This report follows a search among 10 crystals of the NiAs type. The target is a lattice parameter a of 2.9286 Å within 0.0600 Å, and we calculate each candidate with PET-MAD-S 1.6 in UPET.

Each candidate comes with a known mean atomic mass, listed below.

| candidate | mean atomic mass (u) |
|---|---|
| RhBi | 155.9 |
| GaN | 41.9 |
| VN | 32.5 |
| NiSn | 88.7 |
| AlSn | 72.8 |
| MoN | 55.0 |
| InN | 64.4 |
| NbS | 62.5 |
| CdRh | 107.7 |
| YTe | 108.3 |

Earlier results for crystals of the NiAs type show that those with a higher mean atomic mass mostly have a larger lattice parameter a, and this guides the choice.

We start with CdRh, which gives 4.2998 Å. The result is too high, so we move to a crystal with a lower mean atomic mass: VN, with 32.5 u. It gives 2.7670 Å. A linear estimate from the last two results suggests a mean atomic mass of roughly 40.4 u. The closest remaining candidate is GaN, with 41.9 u, whose calculation yielded 2.9743 Å. This crystal meets the criterion, and the search closes.